### MgTe2 (Pa-3): biaxial strain in the (111) plane required for a given maximum zone-centre phonon frequency without LO shift

Task: find the biaxial strain in the (111) plane at which the maximum zone-centre phonon frequency without LO shift of MgTe2 (Pa-3) reaches 216 cm⁻¹, within 1 cm⁻¹. Calculations use PBEsol in VASP 6.6.1. No settings other than -1.5, 0, +1.5 and +3 % can be run.

Starting at 0 %, the result is 227 cm⁻¹. Since the value is too high and one run does not show the trend, the next run is at +1.5 %. Result: 221 cm⁻¹. By a linear estimate the target lies at about +2.8 %. The nearest setting, +3 %, is run next and gives 216 cm⁻¹. This is within tolerance of the target, and the search ends.

Below is the complete list of runs, in the order in which they were performed.

| strain (%) | max. phonon at Γ, no LO shift (cm⁻¹) |
|---|---|
| 0 | 227 |
| 1.5 | 221 |
| 3 | 216 |